Among 13 crystals that contain titanium, a crystal with a formation energy of -2.465 eV/atom (tolerance 0.100 eV/atom) is sought. Each candidate is calculated separately with r2SCAN in VASP. Table: mean nearest-neighbour distance of each candidate, taken from earlier calculations.

| candidate | mean nearest-neighbour distance (Å) |
|---|---|
| TiNbRuN3 (P3m1) | 2.0948 |
| Na2TiMoO6 (P4/mmm) | 2.0301 |
| TiIrSb (half-Heusler) | 2.6586 |
| ZrTi3O8 (C222) | 1.9457 |
| TiAl6Co (P-6m2) | 2.5024 |
| TiW2N3 (I4/mmm) | 2.1033 |
| LaTiTaNbO8 (P2) | 1.9618 |
| TiCrSiC (R3m) | 2.1477 |
| Ti2TaAl2W3 (C2) | 2.5690 |
| TiNb7 (P2/m) | 2.8029 |
| ZrTi2N3 (C2/c) | 2.1382 |
| ZrTi2TaSi6Ge2 (C2) | 2.5740 |
| HfTi5Sn4 (P4/m) | 2.7732 |

Among crystals that contain titanium, a larger mean nearest-neighbour distance has mostly gone with a higher formation energy in earlier results. The next candidate is chosen on this basis. Run 1, HfTi5Sn4: -0.292 eV/atom. The value is too high. TiCrSiC, with its smaller mean nearest-neighbour distance of 2.1477 Å, is calculated next and yields -0.327 eV/atom. Above target. Selecting a smaller mean nearest-neighbour distance: ZrTi3O8, mean nearest-neighbour distance 1.9457 Å, result -3.447 eV/atom. Joining the last two results by a straight line gives a mean nearest-neighbour distance of about 2.0093 Å for the target. The closest candidate left is Na2TiMoO6, at 2.0301 Å, which yields -2.499 eV/atom. The search is complete: the crystal sought has been identified after four runs.